# On the biaxial strain in the (0001) plane at which ZnSnO3 (R3c) attains a set density

At which biaxial strain in the (0001) plane does the density of ZnSnO3 (R3c) come to 6.437 g/cm³, within 0.010 g/cm³? Calculations with PBE, run in the unnamed code, are used to answer this. No settings other than 0, +1, +2 and +3 % are available for runs.

The search begins at 0 %, which gives 6.585 g/cm³.

So far the result is too high. It is known that stretching a crystal usually lowers its density. The next setting was therefore +1 %, which gave 6.513 g/cm³.

A linear estimate from the last two runs puts the target near +2.1 %. The closest setting available is +2 %, which gives 6.442 g/cm³.

This result lies within the tolerance, so no further runs are needed. Total: three runs.

The runs are collected in the following table, in the order in which they were carried out.

```
strain (%),density (g/cm³)
0,6.585
1,6.513
2,6.442
```